Problem: at which thickness of a film with (110) faces does the density of states near the Fermi level of FeSi (CsCl type) reach 0.213 states/eV per atom, within 0.006 states/eV per atom? We answer this with HSE06 calculations in the unnamed code. The crystal structures used here had previously been relaxed with r2SCAN. Calculations are available only at the following settings: 5.8, 9.7, 13.5 and 17.4 Å.

The first run, at 5.8 Å, gives 0.314 states/eV per atom.

Here the first result is too high, and it came from an extreme setting. That leaves settings on one side only. Taking 13.5 Å next, we obtain 0.198 states/eV per atom.

Now the target is bracketed by 5.8 Å and 13.5 Å. A run at 9.7 Å yields 0.213 states/eV per atom.

That value lies close enough to the target of 0.213 states/eV per atom, and the search stops after three runs.